Finding the biaxial strain in its plane that gives BiSbSe3 (single layer) the electron affinity we want

This example shows how to search for the biaxial strain in its plane that brings the electron affinity of BiSbSe3 (single layer) to 4.94 eV, within 0.02 eV. Each run is a PBE calculation in GPAW 26.7.0 with local orbitals. We are limited to a fixed set of settings here, namely 0, +1, +2 and +3 %, so no other values can be chosen.

We begin at 0 %, which gives 4.81 eV. Because the first run was already at an extreme setting and came out too low, only settings in the other direction remain. We therefore move to +2 %, which gives 5.09 eV. Using a linear estimate based on the last two runs, the target should lie at about +0.9 %. We try +1 %, the nearest available setting, which gives 4.95 eV. We have found it: +1 % gives 4.95 eV, close enough to 4.94 eV.